The task is to find the biaxial strain in its plane at which the mean nearest-neighbour distance of HfSn3S8 (single layer) reaches 2.538 Å, within 0.001 Å. Each run is an LDA calculation in SIESTA. Runs are available only at the following settings: -1, 0, +1 and +2 %.

The search starts at 0 %, where the result is 2.547 Å. The result is too high, and because stretching a crystal usually moves its atoms apart, the search moves to −1 %. This run gives 2.538 Å. This value is close enough to the target, and the search stops here.